Which strain along the line at right angles to a shortest lattice vector under uniaxial stress gives In6TeSe4S (single layer) the desired mean nearest-neighbour distance

For In6TeSe4S (single layer), we search for the strain along the line at right angles to a shortest lattice vector under uniaxial stress that gives a mean nearest-neighbour distance of 2.672 Å within 0.001 Å. The runs use PBE in GPAW. Calculations are available only at 0, +0.8, +1.6 and +3.2 %.

Run one uses 0 % and gives 2.661 Å. The value so far is too low. Since stretching a crystal usually moves its atoms apart, the next run uses +1.6 %. It gives 2.667 Å. The last two runs suggest, by a straight line, about +2.93 %. The closest setting we can use is +3.2 %. It yields 2.672 Å. The tolerance is met, and the search ends here.